The volume per atom of Ti2CN (Pmmn) should reach 9.925 Å³, within 0.010 Å³. The strain along [010] under uniaxial stress needed for this is found from PET-OMat-S calculations in UPET. Calculations are available only at the following settings: -0.8, 0, +0.8 and +1.6 %.

The search begins at 0 %, with a result of 9.905 Å³. It is known that stretching a crystal usually gives it more volume. As the value is too low, the search moves to +0.8 % and obtains 9.954 Å³. The target of 9.925 Å³ falls between the results for 0 % and +0.8 %, which are neighbours among the available settings. Neither result is within the tolerance, so the search ends without a match. The nearest value, 9.905 Å³, comes from 0 %, and linear interpolation places the target at about +0.33 %.